At what pressure does Si7SnC8 (Cm) get a lattice parameter b of 3.157 Å, within 0.002 Å? Calculations with GFN1-xTB in tblite answer that. The available runs are at 0, 3, 6 and 9 GPa, and computing at any other setting was not possible.

At 0 GPa, the first calculation comes out at 3.173 Å.

Here the physics helps: pressure usually shortens the lattice parameters. With the current value too high, the search moves to 3 GPa, giving 3.157 Å. With that, the target is met within tolerance and no further runs are needed.